This search goes through 11 crystals of three elements looking for a band gap of 4.51 eV, within 0.20 eV. We run r2SCANh in VASP on one candidate at a time. The crystal structures were relaxed beforehand with PBEsol.

Below is the mean atomic mass for every candidate, known before the search starts.

```
candidate,mean atomic mass (u)
HfSiO4 (P-42_1m),45.1
ZrHfO4 (I4_1/a),55.6
SrTiO3 (P4mm),36.7
PbTeO3 (P2_1/m),76.6
Li3VO4 (Pmn2_1),17.0
Zn4SeS3 (P-43m),54.6
LiAlTe2 (R3m),72.3
ScInN2 (P-6m2),46.9
ScAl3N4 (P-43m),22.7
TaTl3Se4 (I-43m),138.7
AlPO4 (P3_121),20.3
```

Among crystals of three elements, a higher mean atomic mass has mostly gone with a smaller band gap in earlier results, so that is our guide here.

We began with PbTeO3, whose band gap comes out at 3.18 eV.

The result is below the target, so the next pick has a lower mean atomic mass. That is Zn4SeS3, with 54.6 u, and it gives 3.14 eV.

With Zn4SeS3, the value went the wrong way. So the mean atomic mass is only part of the picture, and we continue. To bring the value up to the target, we chose a crystal with a lower mean atomic mass, namely ScAl3N4 at 22.7 u. The result is 4.49 eV.

So this is the crystal we were looking for, and the search ends after three runs.